### A search among crystals that contain niobium for a given longitudinal speed of sound

The goal is a longitudinal speed of sound of 5.61 km/s, within 0.10 km/s, among 12 crystals that contain niobium. The candidates are calculated one by one with PET-OMat-S in UPET.

The following table lists the mean atomic mass of all candidates, which is already available.

| candidate | mean atomic mass (u) |
|---|---|
| TiTa3NbC5 (Imm2) | 74.37 |
| NbPdW2Si5 (Cm) | 78.60 |
| Zr2NbCN2 (I4mm) | 52.56 |
| Ta2Nb2WSi5 (R-3m) | 87.20 |
| NbRu3Si2 (P4/mmm) | 75.38 |
| NbVC2 (Fd-3m) | 41.97 |
| NbCrW2N4 (P3m1) | 71.08 |
| NbWMo2Si2C2 (P3m1) | 68.60 |
| HfTi3NbN5 (I4mm) | 48.50 |
| TiNb6N7 (R-3m) | 50.24 |
| NbFeSb (half-Heusler) | 90.17 |
| TaNb (CsCl type) | 136.93 |

To pick candidates, we rely on what earlier results for crystals that contain niobium show: those with a higher mean atomic mass mostly have a lower longitudinal speed of sound.

A first calculation for NbWMo2Si2C2 gives a longitudinal speed of sound of 6.66 km/s.

The target lies below this value. The next crystal should have a higher mean atomic mass, and NbFeSb, at 90.17 u, is chosen. Its result is 5.56 km/s.

This is the crystal we were looking for, so the search ends here, after two runs.